**Dependence of the volume per atom of CsKMoF6 (F-43m) on strain along [111] under uniaxial stress**

The target is a volume per atom of 16.856 Å³ ± 0.008 Å³ for CsKMoF6 (F-43m). The strain along [111] under uniaxial stress is varied, and each setting is evaluated with LDA in VASP 6.6.1. Runs can be carried out at 0, +0.8, +1.6 and +2.4 % and at no other settings.

An initial calculation at +2.4 % resulted in 16.966 Å³. As the result is too high and stretching a crystal usually gives it more volume, the search was moved accordingly. With +0.8 %, 16.870 Å³ was obtained.

The change was in the right direction but insufficient, and 0 % was therefore tried next, yielding 16.831 Å³. Neither 0 % nor +0.8 % gives a result within the tolerance of the target, although 16.856 Å³ lies between the two. No further settings are available between them. The best result is 16.870 Å³, obtained with +0.8 %, and the target corresponds to about +0.51 % on a straight line between the two results.